Goal: an ionisation energy of 6.11 eV, within 0.05 eV. Candidates: 9 films with (11-20) faces that contain tellurium. Method: HSE06@PBE in GPAW, one candidate per run. The crystal structures were relaxed beforehand with PBE. We already know the band gap of every candidate from earlier calculations. Here they are.

| candidate | crystal structure | film | band gap (eV) |
|---|---|---|---|
| Pb2TeS(11-20) | R-3m | 8.9 Å | 1.77 |
| Y2Te2O(11-20) | P-6m2 | 8.0 Å | 1.79 |
| MgTe(11-20) | wurtzite | 11.5 Å | 3.34 |
| CdTe(11-20) | wurtzite | 11.6 Å | 2.03 |
| CdHgTeS(11-20) | – | 8 Å, Te at the surface | 1.38 |
| Pb2TeSe(11-20) | R-3m | 9.0 Å | 1.50 |
| ZnCdTe2(11-20) | P3m1 | 4.5 Å | 3.12 |
| ZnCd2Te3(11-20) | P3m1 | 6.8 Å | 2.20 |
| MgZnTe2(11-20) | P3m1 | 4.5 Å | 3.52 |

Earlier results for films with (11-20) faces that contain tellurium give a useful rule. A larger band gap mostly comes with a higher ionisation energy. So the band gap guides the choice.

The first candidate is CdHgTeS(11-20). Its ionisation energy comes out at 5.31 eV. The result is below the target. Next: a crystal with a larger band gap, namely CdTe(11-20) (2.03 eV). Result: 5.80 eV. A straight line through the last two results puts the target at a band gap of about 2.44 eV. Of the remaining candidates, ZnCd2Te3(11-20) comes nearest (2.20 eV). It gives 5.75 eV. The result for ZnCd2Te3(11-20) moved away from the target. This goes against the rule of thumb. So band gap is not all that counts. The search goes on. Since the result is too low, we choose a crystal with a larger band gap. This is ZnCdTe2(11-20), at 3.12 eV. Its result is 6.12 eV. This is the crystal we wanted. It took four runs.